A crystal with a target minimum optical phonon frequency among crystals with the Heusler structure

The target is a minimum optical phonon frequency of 41.7 cm⁻¹, within 6.0 cm⁻¹, among 11 crystals with the Heusler structure. Each candidate's minimum optical phonon frequency is calculated in turn with PBEsol in VASP. Earlier calculations already give the volume per atom of every candidate. They are listed below.

| candidate | volume per atom (Å³) |
|---|---|
| ScAlPd2 | 15.68 |
| CsK2Sb | 39.12 |
| KNa2As | 24.60 |
| MgAlAg2 | 16.56 |
| LiIn2Pd | 17.26 |
| NaAu2Sb | 19.75 |
| LiAl2Pd | 13.82 |
| MnAlCo2 | 11.12 |
| TiAl2Ru | 14.30 |
| LiGa2Pd | 14.08 |
| HfInPd2 | 17.15 |

For crystals with the Heusler structure, earlier results show a lower minimum optical phonon frequency mostly in those with a larger volume per atom. The search follows this.

TiAl2Ru comes first. The calculation gives 145.7 cm⁻¹. Since the value is too high, the next choice is NaAu2Sb, whose volume per atom is larger at 19.75 Å³. The result is 44.6 cm⁻¹. This is the crystal in question. The search is finished after two runs.